Crystals that contain oxygen: screening by minimum direct gap

Among 13 crystals that contain oxygen, one is sought whose minimum direct gap equals 3.115 eV to within 0.060 eV. Candidates are calculated in turn with optB88-vdW, using VASP. These calculations start from structures that had been relaxed with PBEsol. The candidates, together with their known mean atomic mass, are as follows:

| candidate | mean atomic mass (u) |
|---|---|
| LaSb5O12 (R-3m) | 52.21 |
| SrHfSnPbO6 (P4/mmm) | 68.80 |
| SrZrSnPbO6 (P4/mmm) | 60.07 |
| HfTiO4 (I4_1md) | 48.39 |
| GeO2 (P3_121) | 34.88 |
| LaNbPb2O6 (Fm-3m) | 74.22 |
| BaPIO2 (Cmcm) | 65.44 |
| HfSiO4 (P-3m1) | 45.10 |
| Zr2SnPbO6 (P4/mmm) | 60.44 |
| Lu2NbVO8 (I-4) | 51.81 |
| Lu2Sn2O7 (C2/m) | 63.58 |
| Sr2ZrSnO6 (P4/mmm) | 48.12 |
| BaCaTi2O6 (Pmm2) | 36.91 |

Within crystals that contain oxygen, earlier calculations show that a smaller minimum direct gap mostly accompanies a higher mean atomic mass. Candidates are chosen with this in mind.

Starting with HfSiO4, one obtains a minimum direct gap of 3.674 eV. Since the value is too high, Zr2SnPbO6 is calculated next, its mean atomic mass (60.44 u) being higher. The result is 2.135 eV. According to a linear estimate, a mean atomic mass of approximately 50.67 u should meet the target. The nearest of the remaining crystals is Lu2NbVO8, whose mean atomic mass is 51.81 u, and the calculation gives 2.722 eV. A straight line through the last two results places the target at a mean atomic mass of about 46.03 u. Of the remaining candidates, Sr2ZrSnO6 comes nearest (48.12 u), and it gives 3.134 eV. This crystal is the one sought, and the search concludes after four runs.